Screening crystals that contain germanium for a target effective hole mass

Candidates: 13 crystals that contain germanium. Target effective hole mass 1.04 mₑ ± 0.04 mₑ. One calculation per candidate, LDA, CP2K. Geometry from a prior relaxation with rev-vdW-DF2. Minimum direct gap for each candidate, from earlier calculations:

| candidate | structure | minimum direct gap (eV) |
|---|---|---|
| ScGe2SbTe5 | P3m1 | 0.380 |
| Ge4Se3S | Pmc2_1 | 0.894 |
| ScGe2SbS5 | P3m1 | 0.783 |
| MgGeSn4O6 | P4mm | 1.075 |
| MgGeO2 | P4/nmm | 2.110 |
| GeSnO2 | Aem2 | 2.022 |
| Ge8TeSe4S3 | Pm | 0.657 |
| MgGeO2 | C2/m | 2.462 |
| Ge7SnSe8 | Cm | 0.758 |
| Ge8Te4Se3S | Pm | 0.382 |
| GeSn3O4 | Cm | 1.590 |
| ZnGeSn2O4 | P4mm | 1.653 |
| GeSnO2 | Cm | 1.741 |

For crystals that contain germanium, earlier results give a trend: where the minimum direct gap is larger, the effective hole mass is mostly larger. The choice of candidates follows this. First candidate: Ge8TeSe4S3. Effective hole mass: 0.46 mₑ. To bring the result up, GeSn3O4 is calculated next, with a larger minimum direct gap of 1.590 eV. It gives 0.95 mₑ. Linear estimate: minimum direct gap about 1.761 eV. Closest remaining candidate GeSnO2 (Cm) (1.741 eV): 1.05 mₑ. This crystal fits. No further candidates checked.